At which biaxial strain in the (11-20) plane does the volume per atom of Ba6In5N (R-3c) come to 36.14 Å³, within 0.08 Å³? This is determined with PET-OMat-S in UPET. Runs exist for -3.6, -2.4, -1.2 and 0 % and for no other setting.

A first run at 0 % gives 37.18 Å³. -1.2 % is chosen next because the value is too high and stretching a crystal usually gives it more volume. It gives 36.66 Å³. From a straight line through the last two results, the target lies at about -2.4 %. We run at -2.4 %, the nearest setting available, and obtain 36.12 Å³. The target of 36.14 Å³ is thus met within tolerance, after three runs.